Which biaxial strain in the (0001) plane gives ScZnAlO4 (R3m) a density of 4.428 g/cm³? We accept results within 0.008 g/cm³. The calculations use VASP 6.6.1 with PBEsol. We can only run the calculation at -3, -2, -1 and 0 %. No other settings are available.

The first setting is -1 %. It gives 4.476 g/cm³. The last run gives a value that is too high. The next setting follows from the fact that stretching a crystal usually lowers its density. It is 0 %, and it gives 4.425 g/cm³. That is within the tolerance, so the search stops here.